Which of these 14 crystals of space group R-3m reaches a maximum zone-centre phonon frequency without LO shift of 350 cm⁻¹ (within 20 cm⁻¹)? We check one candidate after another with LDA calculations in SIESTA.

Earlier calculations give the volume per atom for each candidate:

```json
[
  {"candidate": "AuIrSe2", "volume per atom (Å³)": 21.7},
  {"candidate": "CdPbS2", "volume per atom (Å³)": 22.1},
  {"candidate": "MgAl2Se4", "volume per atom (Å³)": 23.4},
  {"candidate": "GaS", "volume per atom (Å³)": 20.9},
  {"candidate": "AuIrTe2", "volume per atom (Å³)": 26.8},
  {"candidate": "CdPbTe2", "volume per atom (Å³)": 29.5},
  {"candidate": "As2S3", "volume per atom (Å³)": 19.1},
  {"candidate": "TlBiTe2", "volume per atom (Å³)": 33.2},
  {"candidate": "AuIrS2", "volume per atom (Å³)": 18.4},
  {"candidate": "ZrNbO4", "volume per atom (Å³)": 10.3},
  {"candidate": "LiAgCl2", "volume per atom (Å³)": 17.7},
  {"candidate": "ZrPbN2", "volume per atom (Å³)": 14.3},
  {"candidate": "InAgO2", "volume per atom (Å³)": 14.4},
  {"candidate": "CsCd4P3", "volume per atom (Å³)": 24.1}
]
```

To choose among the candidates, we lean on earlier results for crystals of space group R-3m. In those, a larger volume per atom mostly came with a lower maximum zone-centre phonon frequency without LO shift.

The first candidate is ZrPbN2, and its maximum zone-centre phonon frequency without LO shift comes out as 560 cm⁻¹.

To bring the value down, we choose a crystal with a larger volume per atom, namely AuIrSe2 (21.7 Å³). The result is 284 cm⁻¹.

From the last two results, a straight line suggests a volume per atom of about 19.9 Å³. Among the remaining crystals, As2S3 with 19.1 Å³ is closest. It gives 342 cm⁻¹.

This is close enough to the target of 350 cm⁻¹, so the search ends with this crystal after three runs.